The task is to find, among 9 crystals that contain tin, a crystal whose band gap is 0.263 eV within 0.030 eV. I run PBE+D3(BJ) in GPAW 26.7.0 for one candidate after another. Before these calculations, I relaxed the crystal structures with a different method, PBE.

The mean atomic mass of each candidate is already known and listed below.

\begin{tabular}{lr}
\hline
candidate & mean atomic mass (u) \\
\hline
Cu2SnO3 (Cc) & 48.97 \\
SnO2 (I4/m) & 50.24 \\
GeSnO4 (P2\_12\_12) & 42.56 \\
KAu4Sn2 (I4/mcm) & 152.06 \\
SnSb7 (R3m) & 121.38 \\
Cs2Sn2I3Cl3 (Pmmm) & 99.03 \\
Si3GeSn4 (Pm) & 78.97 \\
LaSn3 (Cu3Au type) & 123.76 \\
CdSnP2 (I-42d) & 73.27 \\
\hline
\end{tabular}

In earlier results for crystals that contain tin, the mean atomic mass and the band gap mostly move in opposite directions: a higher mean atomic mass usually means a smaller band gap. I let this guide the search.

For Si3GeSn4, the first candidate, I get a band gap of 0.000 eV. Too low. The next candidate should have a lower mean atomic mass, so I pick SnO2 (50.24 u), which gives 1.715 eV. A straight line through the last two results puts the target at a mean atomic mass of about 74.56 u. Of the candidates left, CdSnP2 comes nearest (73.27 u), and it gives 0.271 eV. It matches the target of 0.263 eV within the tolerance, so this is the crystal I was looking for.